The task here is to find the biaxial strain in the (001) plane at which the minimum direct gap of SrCaTaGaO6 (I-4) comes to 4.25 eV, within 0.01 eV. We answer it by calculation with rev-vdW-DF2 in CP2K. All crystal structures were first relaxed with a different method, namely r2SCAN, and then used in these calculations. We are restricted to the settings 0, +1.2, +2.4 and +3.6 %, since these are the only ones for which calculations can be run.

The search starts at +2.4 %, where the calculation gives 4.19 eV.

The value is too low. Since one run alone does not show which way to go, we make a second at 0 %, which gives 4.29 eV.

A straight line through the last two points meets the target at about +1.0 %. The nearest available setting, +1.2 %, yields 4.25 eV.

This is close enough to the target, and no further run is needed.